Out of 16 crystals that contain carbon, the goal is one with a density of 3.4 g/cm³, within 0.4 g/cm³. Candidates are calculated one after another with PBEsol in the unnamed code. Here are the candidates with their mean atomic mass, which is known beforehand.

```
candidate   structure  mean atomic mass (u)
Mo4C3            Cmmm                    60
Ni2BC             P-1                    35
Sc3RuC4          Immm                    35
TaW2Mo2C5       P-6m2                    80
TiWC2            Pmm2                    64
Si2CN4         P2_1/m                    18
Si2GeSnC2        P3m1                    45
V2W3C5          P-6m2                    71
TaNbC2          P-4m2                    74
LiNiBC         P4/nmm                    22
Si5GeSn2C2       Imm2                    47
ZrNbC2           R-3m                    52
Zr3TaC4          Cmmm                    63
WMoC           Pmn2_1                    97
Nb4CN3          Pm-3m                    53
SiSnC2             Cm                    43
```

What helps in picking candidates is that, for crystals that contain carbon, earlier results mostly pair a higher mean atomic mass with a higher density.

First up is TaNbC2, with a density of 9.0 g/cm³. We are above the target, so I chose Ni2BC, which has a lower mean atomic mass (35 u). The calculation gives 7.0 g/cm³. Too high. A lower mean atomic mass should help, so Si2CN4 is next, with a mean atomic mass of 18 u, and it gives 3.3 g/cm³. So this crystal is the one, found after three runs.